The mean nearest-neighbour distance of C (P6_3/mmc) should reach 1.415 Å, within 0.002 Å. The biaxial strain in the (0001) plane needed for this is found from rev-vdW-DF2 calculations in Quantum ESPRESSO. Calculations are available only at the following settings: -2.4, -1.6, -0.8 and 0 %.

The run at 0 % comes first and gives 1.425 Å. The result is too high, and because stretching a crystal usually moves its atoms apart, the next setting is −0.8 %. It yields 1.414 Å.

The value falls inside the tolerance around the target, 1.415 Å, and the search ends. Exactly 1.415 Å would follow at about −0.727 %, by interpolation between the runs.